The aim is a density of 6.840 g/cm³ for Zr2Hf3Se10 (P-3m1), with a tolerance of 0.010 g/cm³. The required biaxial strain in the (0001) plane is located by a series of PBE+D3(BJ) calculations in the unnamed plane-wave code. The settings considered here are restricted to -0.5, 0, +0.5 and +1 %.

A first calculation at 0 % gives 6.861 g/cm³.

It is known that stretching a crystal usually lowers its density. With the current value too high, the calculation was therefore repeated at +1 %, which yielded 6.752 g/cm³.

Since the target is bracketed by the runs at 0 % and +1 %, an intermediate setting, +0.5 %, is chosen. It yields 6.805 g/cm³.

No setting was found that meets the target. The results for 0 % and +0.5 %, which are adjacent, enclose 6.840 g/cm³, yet both lie outside the tolerance. The nearest value, 6.861 g/cm³, is obtained with 0 %, and a straight line between the two results reaches the target at roughly +0.19 %.